# Finding the strain along [010] under uniaxial stress that gives HfTi2MoC4 (C2/m) its wanted density

For HfTi2MoC4 (C2/m), we search for the strain along [010] under uniaxial stress that brings the density to 8.151 g/cm³, within 0.010 g/cm³. Each run uses r2SCAN in VASP 6.6.1. The available runs use -2.4, -1.2, 0, +1.2 and +2.4 %, and nothing lies in between.

The first run, at 0 %, gives 8.092 g/cm³. So far the value is too low. We know that stretching a crystal usually lowers its density. This points to -2.4 % as the next setting, and it yields 8.202 g/cm³.

A straight line through the last two runs reaches the target at about -1.3 %. The nearest available setting is -1.2 %, and it gives 8.147 g/cm³. This meets the target: at -1.2 %, the value is 8.147 g/cm³. In total, the search needs three runs.